For TaB2 (P6/mmm), the share of Ta replaced by V was sought at which the calculated entropy at 298 K equals 16.1 J/(K·mol of atoms) within 0.3 J/(K·mol of atoms). All runs used PET-OMAD-S in UPET. Runs are restricted to 0, 33.3, 66.7 and 100 %.

A value of 10.7 J/(K·mol of atoms) is obtained in the first run, at 100 %.

The first run was made at one end of the available range, and its result was too low. Only settings on one side of it therefore remain, and the next run uses 66.7 %, which gives 12.7 J/(K·mol of atoms).

Joining the last two runs by a straight line gives an estimate of about 10 %, and the closest setting that can be used, 0 %, gives 16.2 J/(K·mol of atoms).

The result meets the target of 16.1 J/(K·mol of atoms) within the tolerance, which ends the search.